Which pressure brings the density of NaYS2 (R-3m) to 3.295 g/cm³, give or take 0.006 g/cm³? The answer comes from SCAN calculations in VASP 6.6.1. The data set covers 0, 0.5, 1 and 2 GPa and no intermediate settings.

A first calculation at 0 GPa yields 3.263 g/cm³. So far the result is too low, and pressure raises the density. This points to 0.5 GPa as the next setting. It gives 3.293 g/cm³. Since this lies within the tolerance of the target, no further runs are needed.